Using r2SCAN in VASP, we determine the biaxial strain in the (0001) plane at which ZrSiC2 (P3m1) attains a density of 4.467 g/cm³, to within 0.009 g/cm³. We compute this quantity only at -1.5, -0.75, 0, +0.75 and +1.5 %.

Starting at -1.5 %, we obtain a value of 4.535 g/cm³. The value so far is too high. Since stretching a crystal usually lowers its density, the next run uses -0.75 %, which gives 4.491 g/cm³. The straight line through the two most recent points crosses the target at roughly -0.34 %. Running at 0 %, as close as the settings allow, gives 4.447 g/cm³. The neighbouring settings -0.75 % and 0 % bracket the target of 4.467 g/cm³, yet both results lie outside the tolerance. Setting 0 % comes closest at 4.447 g/cm³. Linear interpolation between the two places the target near -0.34 %.

The table below lists all runs described above in the order in which we performed them.

| strain (%) | density (g/cm³) |
|---|---|
| -1.5 | 4.535 |
| -0.75 | 4.491 |
| 0 | 4.447 |